### Finding the biaxial strain in the (001) plane that gives ZnSe (P4/nmm) a chosen minimum direct gap

Here the minimum direct gap of ZnSe (P4/nmm) should come out at 2.125 eV, within 0.030 eV. The unknown is the biaxial strain in the (001) plane. We search for it with HSE06+D3(BJ) runs in the unnamed plane-wave code. The calculations used structures already relaxed with a different method, PBE+D3(BJ). Runs are only possible at -3, -1.5, 0, +1.5 and +3 %.

Run one, at −3 %, returns 2.629 eV. Starting at an extreme setting gave a value that was too high. Only one direction is now open. The next run uses −1.5 % and returns 2.624 eV. The change was in the right direction but too small. At 0 %, further along, we get 2.602 eV. The value moved towards the target but did not reach it. So we carry on to +1.5 %. It gives 2.373 eV. A straight line through the last two runs reaches the target at about +3.1 %. The nearest setting available is +3 %. It gives 2.129 eV. The result falls within the tolerance. No further runs are needed.